Task: find the biaxial strain in the (0001) plane at which the density of Al2Ni7Ge2 (P-6m2) reached 7.463 g/cm³, within 0.010 g/cm³. Calculations were run with MACE-MPA-0 in MACE 0.3.16. Settings available for the runs: -2.25, -1.5, -0.75 and 0 %. Nothing in between could be run.

Started at 0 %. Result: 7.378 g/cm³.

Result too low. Because stretching a crystal usually lowers its density, the search moved to -1.5 %, which returned 7.541 g/cm³.

A linear estimate placed the target at about -0.78 %. The run was made at -0.75 % instead, as the nearest possible setting, and gave 7.460 g/cm³.

Target reached at -0.75 % with 7.460 g/cm³, after three runs.